**Screening crystals of space group Cm for a set band gap**

This search runs through 12 crystals of space group Cm, one GLLB-SC calculation in GPAW at a time, until a band gap of 1.4 eV, within 0.1 eV, turns up. All calculations start from crystal structures that PBE+D3(BJ) has already relaxed. The mean atomic mass of every candidate is already known, as the table below lists.

```
candidate     mean atomic mass (u)
Sc2Sb2Te3S3                   81.2
Bi2Sb2Te4SeS                 128.3
AlInSe2                       74.9
W4TeS7                        90.6
Mo2TeSeS2                     77.1
Ta2BiPS4O4                    66.2
WMo2Se3S3                     78.8
W3MoS8                        75.3
Mo4Te3S5                      77.2
Ga4N3Cl3                      42.7
Cd3HgBr3Cl5                   79.6
Sn3SeS5                       66.2
```

In earlier results for crystals of space group Cm, candidates whose mean atomic mass is higher mostly have a band gap that is smaller. This guides which one the search tries.

First up is Sn3SeS5, yielding 1.9 eV.

To bring the value down, we try W3MoS8, with a mean atomic mass of 75.3 u, which is higher. It returns 1.3 eV.

With that, the search finds its crystal and ends.